At what biaxial strain in the (10-10) plane does Ga5InN6 (P31m) reach a volume per atom of 11.737 Å³, to within 0.030 Å³? I run PET-MAD-S 1.6+D3(BJ) calculations in UPET to answer that. I can run the calculations at -2, -1, 0, +1 and +2 % and at no other settings.

At 0 %, the first run comes out at 11.886 Å³. At this point the result is too high, and stretching a crystal usually gives it more volume. That points to −1 %, and the run there gives 11.738 Å³. It falls within the tolerance, which ends the search after two runs.